Problem: at which strain along [0001] under uniaxial stress does the uniaxial stress of Al4Ni3Pt (R3) reach −1.8 GPa, within 0.2 GPa? We answer this with calculations using PET-OMAD-S in UPET. Only the settings -1, -0.5, +0.5 and +1 % are available for the calculations.

Start with a run at +0.5 %. This gives 0.9 GPa. We have a value that is too high. It is known that more stretching needs more tensile stress. That points the search toward −1 %. With −1 % we obtain −1.9 GPa. The value matches the target within the tolerance. The search is complete after two runs.